### Determination of the biaxial strain in the (0001) plane at which LaLuO3 (P3m1) attains a specified band gap

A value of the biaxial strain in the (0001) plane is sought for which LaLuO3 (P3m1) has a band gap of 3.652 eV, within 0.005 eV. The band gap is calculated with WC using SIESTA 5.4.2. All crystal structures had first been relaxed with PBEsol before the values were calculated. Calculations are available only at the settings 0, +1, +2 and +3 %.

At 0 %, a value of 3.684 eV is obtained.

At the outermost setting used in the first run, the value came out too high, which leaves only the settings on one side. Of these, +1 % is taken next and gives 3.655 eV.

The run at +1 % gives 3.655 eV, which satisfies the target. In all, two runs were required.